Among 9 crystals of space group C2, I looked for one with a minimum direct gap of 4.09 eV, within 0.10 eV, calculating one at a time with PBE in CP2K.

For each candidate, the mean nearest-neighbour distance is known from previous calculations:

| candidate | mean nearest-neighbour distance (Å) |
|---|---|
| Si4Ge | 2.378 |
| Cd6TeSe3S2 | 2.633 |
| ScAlN2 | 2.083 |
| Li4YSbO6 | 2.078 |
| ZrHfO4 | 1.949 |
| ScInN2 | 2.266 |
| Li4YTaO6 | 2.050 |
| Li4NbSbO6 | 2.076 |
| ScGaN2 | 2.148 |

Earlier results for crystals of space group C2 show that those with a larger mean nearest-neighbour distance mostly have a smaller minimum direct gap, so I used that to guide the choice.

The first candidate was ScInN2, and its minimum direct gap came out as 1.69 eV. The value was below the target. Going to a smaller mean nearest-neighbour distance meant ZrHfO4, at 1.949 Å, which gave 4.64 eV. A straight line through the last two results puts the target at a mean nearest-neighbour distance of about 2.008 Å. Of the candidates left, Li4YTaO6 comes nearest (2.050 Å), and it gave 4.08 eV. That puts it within the tolerance, so I stopped the search with this crystal.